The share of Pb replaced by Sb at which BaMg2Pb2 (P4/nmm) reaches a set lattice parameter c

The target is a lattice parameter c of 10.6623 Å for BaMg2Pb2 (P4/nmm), with a tolerance of 0.0800 Å. The setting varied is the share of Pb replaced by Sb. Each run uses PET-OMat-S in UPET 0.3.1. Calculations are available only at 0, 25, 50, 75 and 100 %.

The search starts at 0 %. The result is 12.3674 Å.

A value that is too high came from the first run. That run used a setting at the end of the range. The remaining candidates all lie on one side. 50 % comes next. The result is 11.7102 Å.

The direction is right, the step too short. The next setting is 75 %. It yields 11.1389 Å.

A linear estimate from the last two runs puts the target near 96 %. The closest setting that can be used is 100 %. The run there gives 10.6995 Å.

The target of 10.6623 Å is reached within the tolerance. The search ends after four runs.